This search looked for the share of Ga replaced by In that brought the lattice parameter a of AlGa3O6 (R3) to 5.40 Å, within 0.02 Å, using PBE calculations in VASP. Runs were possible only at 0, 33.3, 66.7 and 100 %.

A first run was made at 66.7 %, giving 5.26 Å. The result lay below the target, and a second point was needed to find the direction. At 33.3 % the value was 5.12 Å. Reversing direction, the next run was made at 100 %, giving 5.39 Å. This met the target within the tolerance. In all, three runs were made.